## Targeting a prescribed change in volume per atom of CaMg2As2 (P-3m1) via the pressure

We determine the pressure at which the change in volume per atom of CaMg2As2 (P-3m1) reaches -3.4 % within 0.2 %, using PBEsol calculations in VASP. Calculations are available only at the following settings: 1, 2, 3 and 4 GPa.

At 1 GPa, the initial calculation yields -1.8 %. An extreme setting was tried first. Its result was too high, which leaves only the settings on one side of it. Of these, 2 GPa is run next and gives -3.4 %. As this is within tolerance of the target value, no further runs are needed.